### Adjusting share of N replaced by P to reach a specified density in RbTiCuN2 (P-4m2)

Which share of N replaced by P gives RbTiCuN2 (P-4m2) a density of 3.53 g/cm³, to within 0.05 g/cm³? This is determined by calculations with PBEsol in Quantum ESPRESSO. Only the settings 0, 25, 50, 75 and 100 % are available for runs.

The search begins at 0 %, which gives 4.57 g/cm³. Because the first run sat at the edge of the range and its value was too high, the search can only move in one direction. 25 % is next and yields 4.26 g/cm³.

A linear estimate from the last two runs puts the target near 84 %. The next run is at 75 %, the closest setting available, and gives 3.75 g/cm³. The last two results, joined by a straight line, reach the target at about 97 %. At 100 %, the nearest available setting, the result is 3.51 g/cm³. This matches the target within tolerance. Four runs in total.